Target: a band gap of 1.17 eV, within 0.20 eV, among 14 crystals that contain thallium. Each candidate is calculated in turn with r2SCAN in GPAW. From earlier calculations, the formation energy of each candidate is:

| candidate | structure | formation energy (eV/atom) |
|---|---|---|
| TlPbI3 | cubic perovskite | −0.755 |
| TlPbBr3 | cubic perovskite | −1.038 |
| TlCuSeS | Pmm2 | −0.320 |
| LiTlCl3 | Fm-3m | −1.081 |
| GaTlTeS | Fmmm | −0.065 |
| CsNaYTlCl6 | F-43m | −2.217 |
| TlMo6Se8 | R-3 | −0.612 |
| Ba2TlPCl2 | P-6m2 | −1.599 |
| CaTl2Sn | P4/mmm | −0.316 |
| NaTlS2 | R-3m | −0.721 |
| InTlCu2Se4 | P222_1 | −0.436 |
| Ga5Tl3C6 | Pm | 0.984 |
| CsScTl2F6 | I4/m | −3.047 |
| TlI | Cmcm | −0.869 |

Within crystals that contain thallium, the formation energy and the band gap have tended to move in opposite directions: those with a higher formation energy mostly have a smaller band gap. This informs the choice.

Ga5Tl3C6 was calculated first and gives 0.00 eV. That is too low, so a crystal with a lower formation energy is next: GaTlTeS, with a formation energy of −0.065 eV/atom. It gives 0.00 eV. With the result too low, the search moves to TlPbI3, whose formation energy is −0.755 eV/atom, a lower value. It yields 1.58 eV. A straight line through the last two results puts the target at a formation energy of about −0.576 eV/atom. Of the remaining candidates, TlMo6Se8 comes nearest (−0.612 eV/atom), and it gives 0.00 eV. Since the result falls short, NaTlS2 is chosen for its lower formation energy of −0.721 eV/atom. Result: 1.09 eV. Target of 1.17 eV met. This crystal is the one the search was after.